# Worked solution: matching the mean nearest-neighbour distance of LaGa2 (P6/mmm) by choice of biaxial strain in the (0001) plane

Problem: at which biaxial strain in the (0001) plane does the mean nearest-neighbour distance of LaGa2 (P6/mmm) reach 2.762 Å, within 0.001 Å? I answer this with PBEsol calculations in Quantum ESPRESSO. The settings available to me are -0.5, 0, +0.5 and +1 %, and nothing in between.

My first calculation is at 0 %, and the result is 2.744 Å. With the value too low, I use the fact that stretching a crystal usually moves its atoms apart and pick +1 % next. This gives 2.762 Å. The result lies within the tolerance, and I end the search.